The task is to find the biaxial strain in the (11-20) plane at which Li8PbO6 (R-3) has a mean nearest-neighbour distance of 1.9177 Å, to within 0.0010 Å. The mean nearest-neighbour distance is calculated with PBEsol in VASP. Only the settings -3, -2, -1 and 0 % are available for the runs, so the answer has to be one of these.

At 0 %, the first calculation gives 1.9299 Å.

The value so far is too high. Since stretching a crystal usually moves its atoms apart, the next setting to try is -2 %, which gives 1.9147 Å.

Since the target falls between the values found at -2 % and 0 %, we try -1 %, which lies between them, and obtain 1.9217 Å.

The settings -2 % and -1 % are neighbours, and the target of 1.9177 Å lies between their results, but neither result is within the tolerance. The closer of the two is -2 %, with 1.9147 Å. A straight line between the two results reaches the target at about -1.6 %.